The question addressed here is which biaxial strain in the (010) plane gives Fe2NiPt (Pmmm) a net spin moment per atom of 1.637 μB, with a tolerance of 0.004 μB. The answer is obtained from LDA calculations in SIESTA. The geometries were taken from an earlier relaxation carried out with PBEsol. Calculations are available only at the following settings: 0, +1.5, +3 and +4.5 %.

The first run, at 0 %, gives 1.579 μB. At the extreme setting used first, the computed value is too low. The remaining settings lie on a single side, and +3 % is taken next. It gives 1.636 μB. The result matches the target within the tolerance, and the workflow stops after two runs.